# Screening crystals that contain hafnium for a set maximum zone-centre phonon frequency without LO shift

We search 12 crystals that contain hafnium for a maximum zone-centre phonon frequency without LO shift of 643 cm⁻¹, allowing 10 cm⁻¹ either way. One candidate at a time, the maximum zone-centre phonon frequency without LO shift is calculated with PET-OMAD-S in UPET.

Here are the values of mean nearest-neighbour distance for the candidates, known from earlier calculations.

| candidate | structure | mean nearest-neighbour distance (Å) |
|---|---|---|
| ZrHfAlN3 | I4mm | 2.1086 |
| HfTaSi4 | Amm2 | 2.5357 |
| Ba2Hf2P3Cl3 | P-6m2 | 2.7196 |
| Zr3Hf3N4 | C2/m | 2.2477 |
| ZrHfN2 | P4/mmm | 2.2613 |
| HfWS4 | Cmmm | 2.4014 |
| Hf2TiC3 | Immm | 2.2329 |
| Hf4TiTa5Si6 | P3 | 2.6216 |
| Hf2Ta2NbC5 | Imm2 | 2.2313 |
| Hf3TiNb2N6 | C2/m | 2.1711 |
| Zr2HfNb2N5 | R3m | 2.2189 |
| Hf2TiNb2N5 | I4mm | 2.1608 |

When choosing among crystals that contain hafnium, it helps that a larger mean nearest-neighbour distance has mostly gone with a lower maximum zone-centre phonon frequency without LO shift in earlier results for such crystals. We let this guide the search.

First up is Hf3TiNb2N6. Its maximum zone-centre phonon frequency without LO shift is 608 cm⁻¹. That is too low, so next we take a crystal with a smaller mean nearest-neighbour distance: ZrHfAlN3, whose mean nearest-neighbour distance is 2.1086 Å. It gives 645 cm⁻¹. This is the crystal that meets the target, found after two runs.